Which strain along [1-100] under uniaxial stress brings the density of TaMoTe3S (P3m1) to 8.04 g/cm³, within 0.01 g/cm³? Calculations with rev-vdW-DF2 in VASP can answer this. The available settings are limited to -3.6, -2.4, -1.2 and 0 %, so the answer has to be taken from among these.

At 0 %, the calculation gives 7.90 g/cm³. Because stretching a crystal usually lowers its density, and the current value is too low, the appropriate next step is -1.2 %. The run there gives 7.96 g/cm³. Drawing a straight line through the two most recent points puts the target near -2.8 %, so the next run is at -2.4 %, the closest setting available, and it yields 8.02 g/cm³. Still short of the target, though moving the right way. A run further along, at -3.6 %, gave 8.08 g/cm³. The search ends without a suitable setting. The target of 8.04 g/cm³ lies between the results for -3.6 % and -2.4 %, which are neighbouring settings, but neither result falls within the tolerance. The closer of the two is -2.4 %, with 8.02 g/cm³. A linear interpolation between the two results reaches the target at roughly -2.8 %.